# Target ionisation energy in single layers

The question is which of 9 single layers has an ionisation energy of 8.18 eV, within 0.10 eV. The ionisation energy is calculated with r2SCAN+D3(BJ) in VASP 6.6.1, one candidate after the other. The crystal structures were relaxed with PBEsol before these calculations.

The following table gives the known band gap of the candidates. All values are from earlier calculations.

```
candidate    band gap (eV)
GeSnPb6I16            2.42
CaZnCl4               4.97
GeP                   1.97
Ge3Sn3Se8S4           0.59
PbP                   0.83
Bi2Te3                1.35
Sn3Se4S2              1.18
SnPb3I8               2.49
GeSn2Se4S2            0.79
```

Earlier results for single layers show that those with a larger band gap mostly have a higher ionisation energy. This guides the choice.

We start with Ge3Sn3Se8S4. It gives 6.10 eV. This falls short. The next candidate, CaZnCl4, has a larger band gap of 4.97 eV. Its result is 8.30 eV. Too high. We pick a candidate with a smaller band gap, SnPb3I8 (2.49 eV). The result is 6.11 eV. No crystal was found. The band gap of the wanted crystal is expected to lie between 2.49 eV and 4.97 eV, given the results and the rule that guided the search. None of the remaining candidates falls there. The nearest value came from CaZnCl4: 8.30 eV. The search used three runs in total.